The goal is the share of Cd replaced by Zn that brings the volume per atom of CdTe (zinc blende) to 28.93 Å³, with a tolerance of 0.30 Å³. The runs use bond-order in LAMMPS. For this question, the workflow performs runs at 0, 25, 50, 75 and 100 % and at no intermediate setting.

The first run, at 25 %, gives 32.26 Å³. Too high, and with only one run the right direction is unclear, so we probe 0 %, which returns 34.09 Å³. A linear estimate from the last two runs puts the target near 70 %. We run at 75 %, the closest available setting, and obtain 29.00 Å³. The result matches the target of 28.93 Å³ within the tolerance, and the search stops after three runs.